The aim is a lattice parameter a of 2.9816 Å for VB2 (P6/mmm), within 0.0020 Å, by changing the share of V replaced by Mo. Each setting was calculated with PET-OMAD-S, using UPET. Keep in mind that we can only run the calculations at 0, 33.3, 66.7 and 100 %, so the answer has to be one of those settings.

A first run at 66.7 % gives 3.0094 Å.

That is too high, and one run alone does not tell which way to go, so the second run is at 0 %. It gives 2.9817 Å.

That is within the tolerance, so the search stops here.